**Tuning the maximum zone-centre phonon frequency without LO shift of Cd2SeS (P4/mmm) by strain along [001] under uniaxial stress**

This brief looks for the strain along [001] under uniaxial stress at which Cd2SeS (P4/mmm) has a maximum zone-centre phonon frequency without LO shift of 192.38 cm⁻¹, to within 2.00 cm⁻¹. The calculations use PBEsol and are run with VASP. For reference, the available settings are -1.6, -0.8, 0, +0.8 and +1.6 %, and no others.

Starting at 0 %, the calculation gives 201.66 cm⁻¹. That lies too high. To see how the value responds, a second run follows at -1.6 %, giving 218.83 cm⁻¹. A linear estimate from the last two runs puts the target near +0.86 %. The closest setting that can be used is +0.8 %, and it gives 193.03 cm⁻¹. This falls within the tolerance, so the search is complete.